The aim is a net spin moment per atom of 2.8 μB, within 0.1 μB, among 11 crystals of space group P4/mmm. Each candidate gets its own r2SCAN calculation in VASP 6.6.1. Before these calculations, all crystal structures had been relaxed with PBE. Previous calculations give these densities of states near the Fermi level for the candidates.

```
candidate   DOS within 0.2 eV of the Fermi level (states/eV per atom)
Fe3Co                                                             0.4
Fe3Co2Pd                                                          0.4
Al2CoRh                                                           0.3
FeCo2SnC                                                          0.4
Fe6PtGe                                                           0.7
Mn3Co                                                             1.1
NaNb2FeO6                                                         0.4
MnAl2Ni                                                           0.5
TiAlCo2                                                           0.3
Ti2Co5NiW2                                                        0.7
NaScFe2O4                                                         0.3
```

Guiding the choice: in earlier results for crystals of space group P4/mmm, those with a higher density of states near the Fermi level mostly had a larger net spin moment per atom.

A first calculation on Ti2Co5NiW2 returns 0.7 μB. With the value too low, Mn3Co comes next for its higher density of states near the Fermi level of 1.1 states/eV per atom, and it gives 2.8 μB. Close enough to 2.8 μB. This crystal is the one, found after two runs.